Which of 15 crystals of space group Fm-3m has an elastic constant C11 of 62.0 GPa within 10.0 GPa? Elastic constant C11 is calculated one candidate at a time with r2SCAN in the unnamed plane-wave code.

Known volumes per atom of the candidates, taken from earlier calculations, are listed below.

| candidate | volume per atom (Å³) |
|---|---|
| MnZnF6 | 13.7 |
| Ba2MgTeO6 | 13.5 |
| Cs2WCl6 | 30.5 |
| Ba2AlOsO6 | 12.4 |
| TaAlPb2O6 | 12.1 |
| Cs2InBiBr6 | 41.2 |
| Sr2LiReO6 | 12.1 |
| MnFeCo6 | 11.3 |
| Ca6SiSnN2 | 22.6 |
| Cs2InSbBr6 | 39.7 |
| CaMnF6 | 16.6 |
| Cs2NaMoF6 | 17.2 |
| MnFePt6 | 14.8 |
| K2AlAgCl6 | 25.2 |
| MgMnF6 | 13.4 |

For crystals of space group Fm-3m, earlier results link a larger volume per atom mostly to a lower elastic constant C11. The choice of candidates follows this.

First candidate: CaMnF6, 167.3 GPa. The value is above the target, so the next candidate has a larger volume per atom. This is K2AlAgCl6 (25.2 Å³), which gives 56.2 GPa. Close enough to 62.0 GPa, so this is the crystal sought.